We look for the share of Hf replaced by Cd that brings the lattice parameter a of HfN (rock salt) to 4.543 Å (tolerance 0.002 Å), using r2SCAN in VASP. Runs are possible only at 0, 3.7, 6.25 and 12.5 %.

A run at 3.7 % opens the search with 4.520 Å. That is too low. One run does not show which way to go, so a second run follows at 6.25 %. It gives 4.527 Å. The last two runs, joined by a straight line, point to about 12.1 %. The next run, at 12.5 %, the nearest available setting, gives 4.543 Å. With this result inside the tolerance, the search ends. It takes three runs in all.